For HfSe2 (single layer) I looked for the biaxial strain in its plane that gives a minimum direct gap of 2.227 eV, accepting a deviation of up to 0.020 eV. The calculations were done with GLLB-SC in GPAW. I did not relax the structures in this step. They had been relaxed with PBEsol beforehand. My runs are limited to 0, +1, +2 and +4 %.

At +4 % the result is 2.584 eV. The first run was at the end of the setting range, and its value was too high. With only one direction left, I moved to +2 %, which gave 2.413 eV. A linear estimate from the last two points puts the target near -0.2 %. I ran the closest setting, 0 %, and got 2.219 eV. That is within tolerance, so I stopped there.